Calculations with PBEsol in Quantum ESPRESSO 7.5 are used to find the pressure at which ZrRu3N4 (Cmmm) has a lattice parameter c of 3.247 Å, to within 0.001 Å. Calculations are available for 0, 3, 6 and 12 GPa only.

The first calculation, at 0 GPa, results in 3.275 Å. It is known that pressure usually shortens the lattice parameters. As the current value is too high, 3 GPa is run next and gives 3.268 Å. A linear estimate from the last two runs places the target at about 12.0 GPa, so the nearest available setting, 12 GPa, is used. It gives 3.248 Å. With this, the tolerance is satisfied. In total, three runs were made.